We look for the strain along [100] under uniaxial stress that gives SiGeSn (Imm2) a mean nearest-neighbour distance of 2.4973 Å, within 0.0007 Å. Each run is a PET-OMAD-S calculation in UPET 0.3.1. Runs were possible at a fixed set of settings only. These were 0, +1, +2 and +3 %.

The search begins at 0 %, with a result of 2.4883 Å. It is known that stretching a crystal usually moves its atoms apart. With the value too low, the search turns to +1 %. The result there is 2.4929 Å. A linear estimate from the last two results points to about +2.0 %. We run the closest setting, +2 %, and get 2.4973 Å. That meets the target of 2.4973 Å, so the search is over.